Search over share of Re replaced by Os for a target lattice parameter a of Re (hcp)

The aim is to find the share of Re replaced by Os at which Re (hcp) has a lattice parameter a of 2.7311 Å to within 0.0005 Å. Each run is an LDA calculation in GPAW 26.7.0. Only 0, 12.5, 50, 87.5 and 100 % can be used as settings for the runs.

The first run, at 0 %, gives 2.7322 Å. Too high a value from the first run, made at the outermost setting, leaves one side to search. Running 12.5 % next yields 2.7309 Å. With the result this close to 2.7311 Å, within the tolerance, no further runs are needed. The search took two runs. Between the runs, interpolation gives about 10.6 % for exactly 2.7311 Å.